The task is to find, among 8 crystals that contain aluminium, one with an effective hole mass of 1.4 mₑ ± 0.1 mₑ. Candidates are calculated one after another with PBEsol in VASP 6.6.1. All calculations start from structures that were relaxed earlier with r2SCAN.

For each candidate, the table lists the band gap obtained in earlier calculations.

```
candidate,structure,band gap (eV)
Al5InSbAs3P2,P1,1.19
Sc2AlN3,C2/m,0.37
Al6SbAs3P2,Cm,1.37
Al3InSb2P2,R3m,0.42
AlInO3,R-3c,2.13
Al5InP6,Cm,1.30
Ba3AlPO7,P6_3mc,3.37
Al3Ga4As7,Cm,1.00
```

The choice of candidates is guided by a trend seen in earlier results for crystals that contain aluminium: where the band gap is larger, the effective hole mass is mostly larger as well. Al6SbAs3P2 is calculated first, and its effective hole mass is 0.3 mₑ. The value is too low, so the search turns to a larger band gap: Ba3AlPO7, at 3.37 eV, gives 1.4 mₑ. With this the search is complete. This crystal meets the target of 1.4 mₑ within the tolerance.